# Finding the pressure that gives KNaH4N2 (Pm) a chosen lattice parameter a

At which pressure does the lattice parameter a of KNaH4N2 (Pm) reach 4.6566 Å, within 0.0200 Å? Calculations with PET-OMat-S in UPET 0.3.1 answer this. Calculations are available only at the following settings: 0, 1.5, 3 and 4.5 GPa.

We start at 4.5 GPa and obtain 4.1674 Å. The value so far is too low. Since pressure usually shortens the lattice parameters, the next setting should lie on the side this indicates, so we try 3 GPa. It gives 4.2809 Å. The direction was right, but the step was too small. A run further on, at 1.5 GPa, gives 4.4703 Å. Taking the last two runs and joining them with a straight line, we expect the target at roughly 0.0 GPa. The closest available setting, 0 GPa, gives 4.6522 Å. The search therefore ends after four runs, since the result is within the tolerance.